The lattice parameter b of AlIn3P4 (Pmm2) should come to 9.237 Å, within 0.050 Å. Runs with PBE in VASP 6.6.1 search for the share of P replaced by Sb that gives it. Settings are limited to 0, 25, 50, 75 and 100 %.

The search starts at 0 %, which gives 8.261 Å. The opening run took the outermost setting and fell short of the target. This leaves a single direction open. Moving to 25 % gives 8.454 Å.

Right direction, not far enough. Next is 75 %, which gives 9.044 Å. Drawing a straight line through the last two results puts the target near 91 %. The closest available setting is 100 %, which gives 9.236 Å. With 9.236 Å at 100 %, the target is reached after four runs.